Among 12 crystals that contain scandium, a crystal with a longitudinal speed of sound of 8.86 km/s, within 0.10 km/s, is sought. Each longitudinal speed of sound comes from a SevenNet-0 calculation in SevenNet 0.13.0, done one candidate after another.

Values of the volume per atom from earlier calculations are collected below for all candidates.

| candidate | volume per atom (Å³) |
|---|---|
| La2ScGaO6 (P-6m2) | 14.86 |
| ScAlIn2O6 (P-6m2) | 12.28 |
| ScAlO3 (R3c) | 10.06 |
| ScZnGaO4 (Imma) | 11.56 |
| YScIn (P3m1) | 26.01 |
| Sc2SiGeO7 (Cm) | 12.34 |
| Sc2AlRuO6 (R3) | 10.76 |
| ScNi2Ge2 (I4/mmm) | 15.11 |
| YSc2In2N5 (Imm2) | 12.82 |
| Ba2ScBiO6 (P4/mmm) | 15.54 |
| Sc7GaN8 (Pmm2) | 14.34 |
| Sc2In4O9 (Cm) | 12.36 |

The choice is guided by earlier results for crystals that contain scandium: those with a larger volume per atom mostly have a lower longitudinal speed of sound.

The first candidate is ScNi2Ge2, with a longitudinal speed of sound of 4.83 km/s. Since the result is too low, Sc2AlRuO6 is chosen for its smaller volume per atom (10.76 Å³). It gives 7.45 km/s. ScAlO3 follows, as its volume per atom of 10.06 Å³ is smaller and the last result was too low. The result is 8.85 km/s. That value lies within the tolerance, and the search among crystals ends here after three runs.